## Exercise: adjusting the strain along [100] under uniaxial stress to set the uniaxial stress of Mo4Se5S3 (Pm)

The task is to find the strain along [100] under uniaxial stress at which Mo4Se5S3 (Pm) has a uniaxial stress of −1.05 GPa, within 0.20 GPa. The calculations are carried out with PET-OMAD-S+D3(BJ) in UPET 0.3.1. The runs are restricted to -1, -0.5, +0.5 and +1 %, and no other settings can be used.

Starting at −1 %, we obtain −1.90 GPa. Our value is too low. It is known that more stretching needs more tensile stress, so the search continues with −0.5 %. This gives −0.94 GPa. That is within the tolerance, so the search finishes after two runs. Interpolated between the runs, the value of exactly −1.05 GPa lies at about −0.557 %.